The goal is a band gap of 1.012 eV for Si9Ge (Cm), give or take 0.005 eV. The question is what pressure gets there. We use HSE06@PBE calculations in GPAW 26.7.0 to find out. A separate method, PBEsol, was used earlier to relax the crystal structures. Runs were possible at a fixed set of settings only. These were 0, 1.5, 3 and 6 GPa.

The first run is at 0 GPa. It gives 1.112 eV.

A value that is too high at an end of the range leaves just one direction to go. So the search moves to 1.5 GPa. This run gives 1.090 eV.

A straight line through the last two runs hits the target at about 6.8 GPa. The nearest available setting is 6 GPa. It gives 1.010 eV.

That meets the target of 1.012 eV, so the search is over.